Setting the volume per atom of Co2SiGe (P2_1) by way of the strain along [100] under uniaxial stress

At which strain along [100] under uniaxial stress does the volume per atom of Co2SiGe (P2_1) reach 11.274 Å³, within 0.007 Å³? Calculations with PBEsol in VASP 6.6.1 should answer this. The choice is limited to -1, 0, +1 and +2 %. Settings in between can't be run.

At −1 %, the result is 11.188 Å³. The value so far is too low. Since stretching a crystal usually gives it more volume, the next setting to try is 0 %. It gives 11.231 Å³. The linear estimate from the last two runs is about +1.0 %. The closest available setting is +1 %, and it gives 11.276 Å³. That is within the tolerance, so the search stops here.